Matching a wanted density within crystals that contain arsenic

The task is to pick out, from 11 crystals that contain arsenic, one with a density of 4.94 g/cm³ within 0.10 g/cm³. The candidates are calculated singly with PBE in VASP.

Below is the mean atomic mass for every candidate, known before the search starts.

| candidate | structure | mean atomic mass (u) |
|---|---|---|
| AlIn2SbAs2 | Cm | 88.0 |
| SrAg2As2 | I4/mmm | 90.6 |
| Na2PdAs2 | Cmcm | 60.4 |
| GaIn5Sb2As3P | Cm | 95.3 |
| ScPb2AsO6 | Imm2 | 63.0 |
| GaInAsP | P3m1 | 72.6 |
| Y3ZnTlAs4 | P-43m | 92.9 |
| Al6GaAs6N | Imm2 | 49.7 |
| Al5In2As6P | Cm | 60.4 |
| Al8As7P | Cm | 48.2 |
| Ga4Sb2AsP | Pm | 78.5 |

Among crystals that contain arsenic, a higher mean atomic mass has mostly gone with a higher density in earlier results, so that is our guide here. First up is GaInAsP, with a density of 4.81 g/cm³. Too low. Going to a higher mean atomic mass, we tried Ga4Sb2AsP (78.5 u) and got 5.03 g/cm³. So this is the crystal we were looking for, and the search ends after two runs.